Adjusting the lattice parameter a of AlN (zinc blende) by share of Al replaced by In

We want to find the share of Al replaced by In at which the lattice parameter a of AlN (zinc blende) comes to 4.9872 Å, to within 0.0300 Å, and use PBEsol calculations in the unnamed plane-wave code for this purpose. Runs exist for 0, 25, 50, 75 and 100 % and for no other settings, so the question has to be answered on this grid.

Our first run is at 0 %. It gives 4.3777 Å. Since the first run, made at the end of the range, gave a value that was too low, every setting that could raise it lies on the same side. We take 50 % next and find 4.6741 Å. The last step went the right way but not far enough, so the next run is at 75 %, further on. It gives 4.8269 Å. The direction is right, but the target has not been reached. The next run, at 100 %, yields 4.9867 Å. Since this lies within the tolerance, no further runs are needed. In total the search took four runs.

All of the runs discussed so far are collected in the following table in the order they were carried out.

\begin{tabular}{lr}
\hline
share replaced (\%) & a (Å) \\
\hline
0 & 4.3777 \\
50 & 4.6741 \\
75 & 4.8269 \\
100 & 4.9867 \\
\hline
\end{tabular}